Objective: a density of 2.652 g/cm³ ± 0.050 g/cm³ for K2Na2I2O (I4/mmm), reached by adjusting the share of I replaced by Cl. Method: MACE-MPA-0, run in MACE. The search is confined to 0, 25, 50, 75 and 100 %, since runs are possible at these settings only.

The initial calculation is made at 50 % and returns 2.441 g/cm³.

Below target. A run at 25 % is added to determine the direction and returns 2.686 g/cm³. This is within tolerance of the target, and the search ends.